At which biaxial strain in the (010) plane does Cd4SiGeO8 (P2/m) have a band gap of 3.523 eV, within 0.020 eV? Calculations with PBE0-1/3 in VASP provide the answer. The crystal structures used here had been relaxed beforehand with HSE06. It is worth keeping in mind that the runs are limited to a fixed set of settings, namely 0, +0.8, +1.6 and +2.4 %.

Our first run is at 0 %. It gives 3.926 eV. Since the first run, made at the end of the range, gave a value that was too high, every setting that could lower it lies on the same side. We take +1.6 % next and find 3.666 eV.

A linear estimate based on the last two runs places the target at roughly +2.48 %. At +2.4 %, the closest setting we can use, the result is 3.528 eV. This is within the tolerance of the target, so the search ends here.